Searching crystals that contain zinc for a chosen volume per atom

We ask which of 14 crystals that contain zinc has a volume per atom of 19.983 Å³, within 0.500 Å³. The volume per atom is calculated with PBE in Quantum ESPRESSO 7.5, one candidate at a time.

The table below lists the mean atomic mass of each candidate, which is already known.

```
candidate,mean atomic mass (u)
Zn2Al5 (C2/m),38.0
MgZn2Si3N6 (P31m),26.9
Zn2Pb3Se2S3 (R3m),100.6
ZnAg2O2 (P2_1/c),62.6
ZnGa2Pt (P-3m1),100.0
BaZnPdAs2 (C2/m),91.8
MgZn2HgSe4 (Pmm2),83.9
Zn2CdHg3S6 (P3m1),86.4
Zn3Cd4Te6Se (R3m),106.5
Zn2SO (P-4m2),44.7
CaZnPt3O8 (R3m),63.0
MgZn3Cd2O6 (P31m),45.1
Zn4Se3O (P-43m),64.3
Zn2CdHgO4 (P3m1),63.5
```

Within crystals that contain zinc, earlier results link a higher mean atomic mass to a larger volume per atom in most cases, which offers a guide for the search.

Starting with Zn2SO, we obtain a volume per atom of 15.832 Å³.

As the value is too low, the next candidate should have a higher mean atomic mass. For ZnAg2O2, with 62.6 u, the calculation gives 15.008 Å³.

The result for ZnAg2O2 moved away from the target, against the rule of thumb, so the mean atomic mass is evidently not all that matters. The search continues. Since the value is too low, we move to a crystal with a higher mean atomic mass, namely MgZn2HgSe4 at 83.9 u. Its result is 26.002 Å³.

A linear estimate from the last two results suggests a mean atomic mass near 72.2 u. The closest remaining candidate is Zn4Se3O, with 64.3 u, which yields 20.215 Å³.

This crystal is therefore the one being looked for, and the search stops.